### Target density of AlGaInSb3 (P3m1): determination of the biaxial strain in the (0001) plane

The biaxial strain in the (0001) plane is sought at which AlGaInSb3 (P3m1) has a density of 4.88 g/cm³ within 0.01 g/cm³. Each run is a PBE calculation in VASP. Runs can be performed at 0, +0.5, +1 and +1.5 % and at no other setting.

A first run at 0 % yields 4.95 g/cm³. The current value is too high. It is known that stretching a crystal usually lowers its density, so the search moves to +0.5 % and obtains 4.92 g/cm³. A straight line through the last two runs reaches the target at about +1.17 %. The nearest available setting, +1 %, gives 4.88 g/cm³. This meets the target within the tolerance, and no further runs are needed.